Target: a minimum direct gap of 3.423 eV for K4TaInCl12 (R-3m), within 0.020 eV, to be reached by adjusting the biaxial strain in the (0001) plane. Runs use HSE06@PBE in GPAW. These calculations use structures previously relaxed with PBEsol. Calculations are available at -3, -1.5, 0, +1.5 and +3 % and at no other settings.

First run at 0 % gives 3.221 eV. The value is below the target. A single run says nothing about direction, so +3 % is tried as well and gives 3.420 eV. This is within the tolerance, so the search ends.